## Finding the share of Sn replaced by Hf that sets the mean nearest-neighbour distance of SnSe2 (CdI2 type)

We look for the share of Sn replaced by Hf at which SnSe2 (CdI2 type) has a mean nearest-neighbour distance of 2.704 Å. A deviation of up to 0.003 Å is accepted. Each run is a PBE+D3(BJ) calculation with the unnamed plane-wave code. Only the settings 0, 25, 50, 75 and 100 % are available for runs.

The first run, at 0 %, gives 2.730 Å.

Run one sat at the edge of the available settings. The value it gave was too high. So the search can only move one way from here. Next up is 50 %, which gives 2.689 Å.

Drawing a straight line through the last two results gives about 32 %. The next run is at 25 %, the nearest option. The result is 2.702 Å.

This matches 2.704 Å within the tolerance. No further runs are needed.